Calculations with MACE-MPA-0 in MACE determine the share of In replaced by Al at which the volume per atom of In2O3 (C2/m) comes to 12.22 Å³, within 0.10 Å³. Runs are available only at 0, 25, 50, 75 and 100 %.

The first run, at 100 %, gives 9.66 Å³. With the extreme setting, the first result was too low. The search therefore continued on the one remaining side with 75 %, which gave 10.88 Å³. By a straight line through the two latest values, the target lies at about 48 %. At 50 %, the nearest setting, the result is 12.19 Å³. This meets the target of 12.22 Å³ within the tolerance, and the search stops after three runs.